Which of 9 sheets that contain antimony has an electron affinity of 4.768 eV, within 0.030 eV? The electron affinity is calculated with PBE+D3(BJ) in CP2K 2026.2, one candidate at a time.

Listed below is the mean nearest-neighbour distance for each candidate, taken from earlier calculations.

| candidate | form | mean nearest-neighbour distance (Å) |
|---|---|---|
| BiSbTe3 | 3 layers | 3.0744 |
| Sb2Te3 | single layer | 3.0418 |
| Sb2TeSe2 | 2 layers | 2.8952 |
| SbI3 | single layer | 3.0656 |
| Bi3SbTe6 | single layer | 3.0719 |
| Sb2Se3 | 3 layers | 2.8481 |
| BiSb3Te2Se4 | 2 layers | 2.8669 |
| BiSbTe2Se | 3 layers | 3.0171 |
| Sb2Te2Se | 2 layers | 2.9978 |

Guiding the choice is a trend from earlier results for sheets that contain antimony: those with a larger mean nearest-neighbour distance mostly have a smaller electron affinity.

1. A first calculation, for BiSbTe3, returns 4.513 eV.
2. Below target, so the search moves to a smaller mean nearest-neighbour distance: BiSbTe2Se at 3.0171 Å gives 4.577 eV.
3. With the value too low, Sb2Te2Se is tried next for its smaller mean nearest-neighbour distance of 2.9978 Å. Result: 4.422 eV.
4. The result for Sb2Te2Se moved away from the target, against the rule of thumb, so mean nearest-neighbour distance is not all that counts. The search goes on. With the value too low, BiSb3Te2Se4 is tried next for its smaller mean nearest-neighbour distance of 2.8669 Å. Result: 4.753 eV.

With a result matching 4.768 eV, this crystal is the one looked for. It took four runs.